# Searching crystals of space group Cmmm that contain oxygen for a given density

The aim is to find, among 8 crystals of space group Cmmm that contain oxygen, a crystal whose density is 5.3 g/cm³ to within 0.1 g/cm³. Candidates were calculated one after another using HSE06 in the unnamed code.

The known mean atomic masses of the candidates are as follows.

```
candidate  mean atomic mass (u)
BaCo2O3                    50.5
IrWO4                      73.3
HfSnO4                     60.2
GaMoO4                     38.3
AlMoO4                     31.2
InWO4                      60.4
SrCu2O3                    43.8
SrCo2O3                    42.2
```

Earlier results for crystals of space group Cmmm that contain oxygen show that those with a higher mean atomic mass mostly have a higher density. This tendency guides the choice of the next candidate. Starting with SrCu2O3, the result is 5.5 g/cm³. As the result exceeds the target, the search moves to a lower mean atomic mass. The next candidate, SrCo2O3 (42.2 u), yields 5.4 g/cm³. This is the crystal that was looked for, and the search concludes after two runs.